# Finding the pressure that gives Ni3Cu (Cu3Au type) a specified mean nearest-neighbour distance

For Ni3Cu (Cu3Au type), the pressure is sought at which the mean nearest-neighbour distance equals 2.444 Å within a tolerance of 0.001 Å. The calculations are done with r2SCAN in the unnamed plane-wave code. Only the settings 0, 2, 4, 6 and 8 GPa are available for the runs.

Starting at 0 GPa, the calculation gives 2.473 Å. With the value too high, the choice of the next setting follows from physics: pressure usually brings the atoms closer together. The run at 4 GPa gives 2.457 Å. A linear estimate from the last two results places the target at about 7.2 GPa. The closest setting available, 8 GPa, gives 2.444 Å. The result agrees with the target of 2.444 Å within the tolerance, so the search is complete after three runs.